Matching a wanted transverse speed of sound within crystals that contain scandium

PET-MAD-S 1.6 calculations in UPET 0.3.1, one candidate at a time, are used to find which of 14 crystals that contain scandium has a transverse speed of sound of 3.512 km/s to within 0.200 km/s.

The table lists the volume per atom of each candidate, taken from earlier calculations.

| candidate | volume per atom (Å³) |
|---|---|
| YSc4N5 (C2/m) | 11.969 |
| ScTi5 (P-62m) | 18.557 |
| ScV2IN2 (P-6m2) | 14.058 |
| YScAlInN4 (Pm) | 11.678 |
| ScAlGa2S6 (R3) | 18.708 |
| ThSc (P4/mmm) | 28.646 |
| Y3ScGa2N6 (Cm) | 14.963 |
| Sc3AlGa2N6 (P3m1) | 12.695 |
| YSc5N6 (P2/m) | 11.836 |
| Sc3GaP4 (Cm) | 24.606 |
| ScInN2 (Pmmm) | 11.916 |
| Y2Sc5N7 (R-3m) | 12.220 |
| Sc2AlN3 (Immm) | 10.347 |
| ScZn2Te3F (P-6m2) | 21.397 |

Among crystals that contain scandium, a larger volume per atom has mostly gone with a lower transverse speed of sound in earlier results. The search uses this to pick candidates.

First candidate: ThSc, transverse speed of sound 1.730 km/s. To bring the value up, ScZn2Te3F is chosen for its smaller volume per atom (21.397 Å³). Result: 1.583 km/s. ScZn2Te3F went the wrong way despite its volume per atom, so the volume per atom alone does not decide. Continuing. To bring the value up, ScV2IN2 is chosen for its smaller volume per atom (14.058 Å³). Result: 3.441 km/s. This crystal meets the target within the tolerance. The search stops here.